**Biaxial strain in the (001) plane required for a given mean nearest-neighbour distance in ZnS (zinc blende)**

The aim is the biaxial strain in the (001) plane giving ZnS (zinc blende) a mean nearest-neighbour distance of 2.3426 Å, within 0.0020 Å, found by PBE calculations in VASP. The runs are restricted to -2.4, -1.2, 0, +1.2 and +2.4 %.

Run one, at 0 %, gives 2.3577 Å. The result is too high, and because stretching a crystal usually moves its atoms apart, the correction points toward -2.4 %. The run there gives 2.3424 Å. The target of 2.3426 Å is thus met within the tolerance. Interpolation between the runs places the exact value of 2.3426 Å at about -2.37 %.